# Setting the mean nearest-neighbour distance of Ag3Sb (Cu3Au type) by pressure

At which pressure does the mean nearest-neighbour distance of Ag3Sb (Cu3Au type) reach 2.8744 Å, within 0.0080 Å? PET-OMat-S calculations in UPET 0.3.1 answer this. Calculations are available only at 0, 5, 10, 15 and 20 GPa.

The search starts at 5 GPa, which gives 2.9758 Å. The current value is too high, and pressure usually brings the atoms closer together. This points to 10 GPa as the next setting. It gives 2.9337 Å. By a linear estimate the target lies at about 17.0 GPa. The run at 15 GPa, the nearest setting, gives 2.8994 Å. Drawing a straight line through the last two points puts the target near 18.6 GPa. At 20 GPa, the nearest available setting, the value is 2.8711 Å. At 20 GPa, the value of 2.8711 Å meets the target of 2.8744 Å. The search took four runs.